**Choosing the share of C replaced by P that gives TaNbC2 (P-6m2) a target lattice parameter c**

We want the share of C replaced by P that brings the lattice parameter c of TaNbC2 (P-6m2) to 4.927 Å, with a tolerance of 0.020 Å. To find it, we run calculations with PET-OMat-S in UPET 0.3.1 at several settings. Keep in mind that results can be obtained for 0, 33.3, 50, 83.3 and 100 % only, so those are the settings we can check.

Run one is at 50 % and yields 4.692 Å. The result falls short, and we do not yet know which way to move. Trying 0 % gives 4.445 Å.

A straight line through the last two runs reaches the target at about 98 %. The nearest available setting is 100 %, and it gives 4.980 Å. From the last two results, a straight line suggests about 90 %. So we try 83.3 %, the nearest available setting. The result is 4.918 Å. The result falls within the tolerance, so the search is finished after four runs.